Finding the biaxial strain in the (001) plane that gives GaCuI4 (I-4) a target volume per atom

Goal: a volume per atom of 35.740 Å³ for GaCuI4 (I-4), within 0.050 Å³, by varying the biaxial strain in the (001) plane. All runs use PBEsol in VASP. Calculations can be run at 0, +0.75, +1.5 and +2.25 % and at no other settings.

Starting at 0 %, the result is 35.455 Å³.

So far the value is too low. Given that stretching a crystal usually gives it more volume, +1.5 % is run next and produces 36.065 Å³.

Drawing a straight line through the last two runs puts the target at about +0.70 %. The run at +0.75 %, nearest to it, gives 35.763 Å³.

The result lies within the tolerance of the target, and the search stops after three runs.

All runs from the steps above are collected here in the order of execution.

\begin{tabular}{lr}
\hline
strain (\%) & volume per atom (Å³) \\
\hline
0 & 35.455 \\
1.5 & 36.065 \\
0.75 & 35.763 \\
\hline
\end{tabular}